This search looked for a crystal among 11 crystals that contain cobalt whose degree of spin polarisation near the Fermi level came to 48.4 % within 2.0 %, calculating each candidate in turn with LDA in CP2K. Structural relaxation had been carried out earlier with a different method, PBE. The mean atomic mass was already known for every candidate, as listed below.

```
candidate  structure  mean atomic mass (u)
FeCoB2        P2_1/m                    34
Mn2CoNi       P4/mmm                    57
CoNiSi2         Pmm2                    43
Fe2CoNi         P2/m                    57
CoCu3Ag         Imm2                    71
ZrCoH3          Cmcm                    31
Co2SeI2O        P4mm                    78
Fe2CoNi       P4/mmm                    57
Al2CoNi       P4/mmm                    43
Fe5Co          P-3m1                    56
Mn3CoSi4          R3                    42
```

Earlier results for crystals that contain cobalt had shown that those with a higher mean atomic mass mostly had a higher degree of spin polarisation near the Fermi level. This guided the choice of candidates. The first candidate was Al2CoNi, with a degree of spin polarisation near the Fermi level of 12.4 %. The value lay below the target. Mn2CoNi, with a higher mean atomic mass of 57 u, was calculated next and gave 47.0 %. With this result, the crystal that had been sought was found after two runs.